Finding the pressure at which LiNbS2 (P6_3/mmc) reaches the wanted mean nearest-neighbour distance

The task was to find, by calculation with PET-OMat-S in UPET, the pressure at which LiNbS2 (P6_3/mmc) has a mean nearest-neighbour distance of 2.42 Å within 0.01 Å. I should say that runs are possible at 0, 3, 6 and 12 GPa and at nothing in between.

The first run was at 3 GPa, with a result of 2.50 Å. The value so far is too high. Since pressure usually brings the atoms closer together, the next setting belongs on the side that corrects this, so I tried 6 GPa, which gives 2.47 Å. A linear estimate from the last two runs gives about 11.0 GPa. The next run was therefore at 12 GPa, the nearest available setting, with a result of 2.42 Å. That meets the target within the tolerance, so there was no need to go further. In all, the search used three runs.